The question is which of 11 films that contain platinum has a work function of 4.46 eV, within 0.10 eV. We calculate the work function with PBEsol in SIESTA 5.4.2, one candidate at a time.

From earlier calculations, we already know the mean nearest-neighbour distance of each candidate:

```
candidate,crystal structure,film,mean nearest-neighbour distance (Å)
PtSi(010),Pnma,3.6 Å,2.44
LiLu2Pt(110),Heusler,9.6 Å,2.87
YPt(100),Pnma,10.4 Å,2.83
PdPtSi(100),I-4m2,4.0 Å,2.42
PtSn4(110),Ccce,11.2 Å,2.73
NiPtGe2(010),P2_1/m,7.2 Å,2.38
Zr2AlPt(001),–,"8 Å, Al at the surface",2.74
In2Pt(111),antifluorite,14.9 Å,2.76
BaPt(11-20),NiAs type,10.0 Å,2.86
MnCoPt2(110),–,"8 Å, Mn at the surface",2.61
Ni2CuPt(110),–,"8 Å, Cu at the surface",2.46
```

The choice is guided by earlier results for films that contain platinum, in which a larger mean nearest-neighbour distance mostly came with a smaller work function. First we calculate PdPtSi(100). The result is 5.19 eV. Since that's too high, we look for a larger mean nearest-neighbour distance. For Ni2CuPt(110) the mean nearest-neighbour distance is 2.46 Å, and the result is 4.39 eV. This is close enough to the target of 4.46 eV, so the search can stop with this crystal.